Screening crystals of space group R-3 that contain oxygen by effective hole mass

Which of 9 crystals of space group R-3 that contain oxygen gives an effective hole mass of 3.26 mₑ? We accept results within 0.04 mₑ. Calculations use PBE in FLEUR, one candidate at a time. The crystal structures were relaxed beforehand with PBEsol.

The band gap of every candidate is already known from earlier calculations. Here they are.

| candidate | band gap (eV) |
|---|---|
| LiBiO3 | 1.3 |
| Li2VSbO6 | 1.7 |
| SiSn3O8 | 1.3 |
| Li2SbPO6 | 2.4 |
| Li2NbBiO6 | 1.5 |
| MgSnO3 | 2.8 |
| MgGeO3 | 4.0 |
| ScAlBi2O6 | 2.7 |
| La4Hf3O12 | 4.3 |

Among crystals of space group R-3 that contain oxygen, a larger band gap mostly goes with a smaller effective hole mass. This comes from earlier results. It helps us pick the next candidate.

First up is Li2SbPO6, with an effective hole mass of 2.16 mₑ. The result is below the target. The next candidate should have a smaller band gap. We take LiBiO3, whose band gap is 1.3 eV, and get 3.23 mₑ. The result is close enough to the target. So this crystal is the one we wanted.